Which strain along [100] under uniaxial stress gives SiO2 (P4_12_12) the wanted band gap

This search finds the strain along [100] under uniaxial stress that gives SiO2 (P4_12_12) a band gap of 6.37 eV, within 0.01 eV. Each run is an r2SCAN calculation in VASP. The accessible settings are limited to -1.2, 0, +1.2 and +2.4 %.

Run one, at 0 %: 6.33 eV. Below the target, and with one run the way to go is unclear. The run at +2.4 % gives 6.26 eV. By a linear estimate the target lies at about −1.4 %. The run at −1.2 %, the nearest setting, gives 6.37 eV. This is within the tolerance, so the search ends.